We look for the share of Ge replaced by Si at which Ge5Sn3 (R3) has a volume per atom of 22.8 Å³, within 0.1 Å³, and run r2SCAN calculations in VASP 6.6.1 to find it. Only 0, 20, 60, 80 and 100 % are available as settings for the runs.

Our first run uses 20 % and returns 24.6 Å³.

The value is too high. With only one run we cannot tell the direction, so a second run at 60 % follows and gives 23.7 Å³.

The linear estimate from the last two runs points to about 100 %, so we run the nearest setting, 100 %, and get 22.8 Å³.

That is close enough to the target of 22.8 Å³, and the search ends.

The table below lists every run described above, in the order we made them.

| share replaced (%) | volume per atom (Å³) |
|---|---|
| 20 | 24.6 |
| 60 | 23.7 |
| 100 | 22.8 |